The question is which of 13 crystals of space group P3m1 has a lattice parameter a of 3.2991 Å, to within 0.0300 Å. To answer it, we calculate the lattice parameter a candidate by candidate, using rVV10 in the unnamed code. The table below lists the mean atomic mass of each candidate, which we already know.

| candidate | mean atomic mass (u) |
|---|---|
| InGeBi3Se7 | 114 |
| Si2GeC3 | 27 |
| Ta2W2Te4SeS3 | 118 |
| Zr2Te3Se | 107 |
| TiMoSe2S2 | 61 |
| WMoSeS3 | 76 |
| V3GeSnC3 | 48 |
| Re4Te5S3 | 123 |
| TaW3Te4Se4 | 130 |
| WMo3Se6S2 | 84 |
| Mo3GeSnC3 | 64 |
| SnC | 65 |
| W2Te3Se | 138 |

We can use a trend seen in earlier results for crystals of space group P3m1. Those with a higher mean atomic mass mostly have a larger lattice parameter a, which tells us where to look. The first candidate is SnC, which gives 3.1903 Å. To bring the value up, we go to a crystal with a higher mean atomic mass: WMoSeS3, at 76 u. This gives 3.2478 Å. A linear estimate based on the last two results points to a mean atomic mass of about 86 u. We pick WMo3Se6S2, whose mean atomic mass of 84 u is nearest among the remaining crystals, and get 3.3181 Å. This crystal matches the target of 3.2991 Å, so we are done after three runs.